We search for the biaxial strain in the (10-10) plane that brings the density of CdTe (P3_121) to 6.44 g/cm³. The tolerance is 0.02 g/cm³. All runs use PBE in GPAW 26.7.0. We can run at -3, -1.5, 0, +1.5 and +3 %. No other settings are possible.

A run at +3 % comes first. It gives 6.06 g/cm³. The current value is too low. The next setting follows from physics, because stretching a crystal usually lowers its density. We choose +1.5 %. It yields 6.15 g/cm³. The last two runs, joined by a straight line, hit the target near -3.3 %. The closest available setting is -3 %, which gives 6.43 g/cm³. This falls within the tolerance of the target value, 6.44 g/cm³. The search ends after three runs.